### Dependence of the density of TaMo3CN (Cm) on biaxial strain in the (001) plane

A series of r2SCAN calculations with VASP 6.6.1 was used to identify the biaxial strain in the (001) plane at which the density of TaMo3CN (Cm) comes to 10.80 g/cm³, within 0.01 g/cm³. Calculations are available only at the following settings: 0, +0.75, +1.5 and +2.25 %.

At 0 %, the calculation gives 10.88 g/cm³. It is known that stretching a crystal usually lowers its density. As the value so far was too high, the search moved to +0.75 %, where the result was 10.80 g/cm³. This agrees with the target of 10.80 g/cm³ within the tolerance, and the search ends after two runs.